**Finding the right biaxial strain in the (001) plane for a chosen volume per atom in ZnSe (zinc blende)**

The goal is a volume per atom of 23.39 Å³ for ZnSe (zinc blende), give or take 0.02 Å³. The question is what biaxial strain in the (001) plane gets there. We use PBE calculations in VASP to find out. Runs were possible at a fixed set of settings only. These were -1, -0.5, 0, +0.5 and +1 %.

A first calculation at 0 % gives 23.60 Å³.

The search tries -1 % next and gets 23.39 Å³. The reason for this choice is simple. The value was too high, and stretching a crystal usually gives it more volume. This is close enough to the target of 23.39 Å³. The search stops after two runs.